Target: a minimum direct gap of 1.782 eV (within 0.090 eV) among 12 crystals of space group I-4m2. Candidates are calculated one at a time with rSCAN using VASP 6.6.1.

Known volume per atom of the candidates, from earlier calculations:

| candidate | volume per atom (Å³) |
|---|---|
| HfGeO4 | 12.125 |
| Cd4HgSe5 | 29.041 |
| Ga5AsP4 | 20.717 |
| Al5As2P3 | 21.363 |
| AlGa2P3 | 20.296 |
| Sc2InBN4 | 10.975 |
| MgCd2Te2S | 31.174 |
| BeCd2Te2S | 27.461 |
| AlGa2Sb3 | 29.131 |
| AlIn2P3 | 23.758 |
| MgCd4Se5 | 28.300 |
| HfTiO4 | 12.604 |

In earlier results for crystals of space group I-4m2, those whose volume per atom is larger mostly have a smaller minimum direct gap. The selection follows this rule, restricted to crystals of space group I-4m2.

HfGeO4 comes first and gives 4.104 eV. Above target, so a larger volume per atom is needed. AlGa2Sb3, at 29.131 Å³, gives 0.721 eV. By linear estimate from the last two results, the target lies near a volume per atom of 23.797 Å³. The closest remaining candidate, AlIn2P3 at 23.758 Å³, gives 1.770 eV. The value lies within the tolerance, so this crystal is the answer to the search.